To locate the pressure that brings the lattice parameter c of WMoP2I2 (P-6m2) to 12.1699 Å (tolerance 0.0090 Å), we carried out a series of PBE+D3(BJ) calculations with GPAW. Calculations are available only at the following settings: 0, 1, 2, 3 and 4 GPa.

The search started at 0 GPa with a result of 12.2210 Å. Because pressure usually shortens the lattice parameters, a value that is too high indicates on which side the target lies. The next run was therefore made at 2 GPa and yielded 12.1244 Å. A linear estimate from the last two results places the target near 1.1 GPa. At the closest available setting, 1 GPa, we obtain 12.1696 Å. The result is within the tolerance, so no further runs were required.